Among 11 crystals that contain aluminium, one with an elastic constant C33 of 269.23 GPa, within 8.00 GPa, is sought. Candidates are calculated one at a time with MACE-MPA-0 in MACE 0.3.16.

The table lists the formation energy for each candidate, taken from earlier calculations.

```
candidate    structure  formation energy (eV/atom)
Al2Ir            P-62m                     -0.7781
AlCoRu            I4mm                     -0.2754
AlGa3In4P8        P3m1                     -0.3276
Ti3Ta3Al2C4      P-3m1                     -0.7211
BaAl2SnO6           R3                     -2.5355
ScAl2BiO6       P4/mmm                     -2.5718
Sc2AlBiO6          R32                     -2.7425
Al6RhIr5        P4/mmm                     -0.9811
AlCuAg            I4mm                     -0.1037
AlInNi2         P4/mmm                     -0.2888
TiNbAlC          P-6m2                     -0.6644
```

For crystals that contain aluminium, earlier results show that the elastic constant C33 is mostly lower when the formation energy is higher, so the next candidate is chosen with that in mind. The first candidate is AlCoRu, and its elastic constant C33 comes out as 188.22 GPa. The value falls short, so the next candidate has a lower formation energy: Al2Ir (-0.7781 eV/atom), giving 274.48 GPa. Its result matches the target of 269.23 GPa within the tolerance, and the search stops after two runs.